Calculations with PW91 in SIESTA were used to determine the pressure at which BaSe (rock salt) attains a mean nearest-neighbour distance of 3.329 Å, within 0.003 Å. Within this study, runs can be made at 0, 0.5, 1 and 2 GPa and at no other setting.

Our initial setting of 1 GPa gives 3.303 Å. At this stage the result was too low. It is known that pressure usually brings the atoms closer together, so 0 GPa was chosen next, giving 3.331 Å. No further settings were tried, as this value falls within the tolerance. The search thus required two runs. By interpolation between the calculated points, 3.329 Å is attained at about 0.071 GPa.